On the biaxial strain in the (001) plane required for a given minimum direct gap of Ga2In6Se5S3 (Pm)

To find the biaxial strain in the (001) plane at which Ga2In6Se5S3 (Pm) has a minimum direct gap of 1.02 eV (within 0.02 eV), I ran a series of PBE+D3(BJ) calculations in GPAW. The available settings are limited to -2.4, -1.6, -0.8 and 0 %, so the answer has to be taken from among these.

At −1.6 %, the calculation gives 0.86 eV. Too low, but with only one run the direction is unknown. A run at 0 % gave 0.56 eV.

A straight line through the last two runs reaches the target at about −2.45 %. The nearest available setting is −2.4 %, which gave 1.02 eV. This lies within the tolerance, so the search ends here.